Crystals of four elements screened for a target minimum direct gap

We search 12 crystals of four elements for a minimum direct gap of 3.905 eV, within 0.100 eV. Each candidate needs its own calculation. These use revPBE in VASP 6.6.1. The formation energy of each candidate was calculated earlier. The next table gives these values.

```
candidate           formation energy (eV/atom)
Sr3LiSbO6 (R-3c)                       -2.2547
Sr2TiGeO6 (Fm-3m)                      -2.5226
SnPb2SeS2 (P3m1)                       -0.4651
AlBAsN (R3m)                           -0.4852
Cd2PbSe2S (P-3m1)                      -0.4586
Sr2HfGeO6 (Fm-3m)                      -2.6521
Sr2HfSnO6 (Fm-3m)                      -2.6309
YSc2GaN4 (I4/mmm)                      -1.1391
KScHf2O6 (Amm2)                        -2.9822
Sr2ZrGeO6 (Fm-3m)                      -2.6141
KLaHf2O6 (Amm2)                        -3.1460
Sr3MgNb2O9 (P-3m1)                     -2.7934
```

For crystals of four elements, earlier results link two properties. A higher formation energy mostly comes with a smaller minimum direct gap. We pick candidates with this in mind. First comes Sr2HfGeO6. The calculated minimum direct gap is 4.016 eV. The last result is too high. We therefore try Sr2ZrGeO6, whose formation energy of -2.6141 eV/atom is higher. This gives 3.993 eV. This crystal meets the tolerance. The search ends after two runs.